This section seeks, among 14 crystals of space group I-42d, a crystal whose band gap equals 3.7 eV to within 0.1 eV, with each candidate calculated in turn using GLLB-SC as implemented in GPAW 26.7.0. The calculations start from crystal structures that had already been relaxed with PBE.

For all candidates the mean atomic mass is known in advance, as the following table shows.

| candidate | mean atomic mass (u) |
|---|---|
| CdBi2S4 | 94.09 |
| AlCuS2 | 38.66 |
| Zn2SiO4 | 31.83 |
| Si2PbN4 | 45.63 |
| Ge2SiN4 | 32.77 |
| GeSe2 | 76.86 |
| InAlN2 | 42.45 |
| SiSe2 | 62.01 |
| MgHfAs2 | 88.16 |
| SiGe2Sn | 73.01 |
| Si2GeN4 | 26.40 |
| ZnGeP2 | 49.99 |
| SiS2 | 30.74 |
| GaCuS2 | 49.35 |

Earlier results for crystals of space group I-42d show that those with a higher mean atomic mass mostly have a smaller band gap, and this trend guides the choice of candidates.

The first candidate is ZnGeP2, and its band gap is calculated to be 1.9 eV. The result lies below the target, so the next candidate should have a lower mean atomic mass. This is Si2GeN4, whose mean atomic mass is 26.40 u, and it yields 4.9 eV. A linear estimate from the two latest results gives a mean atomic mass of about 35.84 u for the target, and AlCuS2, which at 38.66 u comes nearest among the remaining crystals, gives 3.6 eV. It follows that this is the crystal being looked for, found after three runs.